I search for the number of layers that gives ZrCl2 (R3m) a minimum direct gap of 1.445 eV (tolerance 0.009 eV), calculating with PBE+rVV10L in VASP. The structures were relaxed beforehand with PBE+D3(BJ), not with the method used here. I can only run the calculations at 1, 2, 3 and 5 layers.

Starting point: 3 layers, giving 1.500 eV. Too high, and the direction is unknown after one run. Second run at 5 layers: 1.448 eV. That is within the tolerance, so I stop here after two runs.